The longitudinal speed of sound of Ge (diamond) is to be brought to 4.950 km/s, within 0.020 km/s, by choice of the biaxial strain in the (001) plane. Runs at several settings are calculated with PBEsol in Quantum ESPRESSO. Runs can be performed at the following settings only: -2.4, -1.2, 0, +1.2 and +2.4 %.

At 0 %, a value of 4.987 km/s is found in the first run. The value is too high. Since the direction is not yet known, +2.4 % is tried next, and 4.808 km/s is obtained. With the target between the values at 0 % and +2.4 %, +1.2 % is chosen. This yields 4.903 km/s. Since no setting lies between 0 % and +1.2 %, and neither of their results is within the tolerance of the target, the search stops here. The target of 4.950 km/s is bracketed by the two results. The closest result is 4.987 km/s, at 0 %, and a straight-line estimate gives about +0.5 % for 4.950 km/s.

All runs described above are listed in the table below, in the order in which they were carried out.

```
strain (%)	longitudinal speed of sound (km/s)
0	4.987
2.4	4.808
1.2	4.903
```